Here we search for one setting. What strain along [001] under uniaxial stress brings the minimum direct gap of GeO2 (P4_2/mnm) to 1.42 eV? We accept any result within 0.02 eV. The runs use VASP with LDA. The answer must come from the settings we can actually run. Those are -1, 0, +1 and +2 %, and only those.

Our starting point is 0 %. There the value is 1.61 eV.

The value is above the target. With a single point we cannot yet see the direction. We try +2 %. The result is 1.41 eV. This is close enough to the target of 1.42 eV. We stop here.